## Locating the biaxial strain in the (001) plane at which ZrWO5 (Pm) attains a given volume per atom

This section reports on a search for the biaxial strain in the (001) plane at which ZrWO5 (Pm) attains a volume per atom of 13.34 Å³, with a tolerance of 0.03 Å³. All runs use PET-MAD-S 1.6 in UPET. The runs are restricted to -1, 0, +1 and +2 %, and no other settings are available.

The initial run was made at 0 % and produced 13.56 Å³. The value obtained so far is too high. Since stretching a crystal usually gives it more volume, the next run was made at −1 %, which gives 13.35 Å³. The tolerance is met, and the search is accordingly closed.